### Searching among crystals that contain sulfur for a target band gap

The aim is to find which of 9 crystals that contain sulfur has a band gap of 2.5 eV within 0.1 eV. Calculations with PBEsol in CP2K treat the candidates one after the other.

The table below gives the formation energy of every candidate from earlier calculations.

| candidate | structure | formation energy (eV/atom) |
|---|---|---|
| Ge6Te3Se2S | C2/m | -0.21 |
| Pb4SeS3 | Pmmm | -0.60 |
| CdSO3 | P2_1/m | -1.24 |
| Zr6FeS2 | P-62m | -0.84 |
| AlGaS3 | R-3 | -0.87 |
| AlGaIn2S6 | R3 | -0.71 |
| ZnS | R3m | -0.81 |
| Sc3BiS2O4 | Amm2 | -2.44 |
| AlAuS2 | I-42d | -0.62 |

The choice of candidates follows a trend seen in earlier results for crystals that contain sulfur. In these, a higher formation energy usually comes with a smaller band gap.

The first candidate is ZnS, whose band gap comes out at 2.0 eV. A lower formation energy should raise the result, so we calculate CdSO3, with -1.24 eV/atom, and find 2.4 eV. The value matches the target of 2.5 eV within the tolerance, so this crystal ends the search after two runs.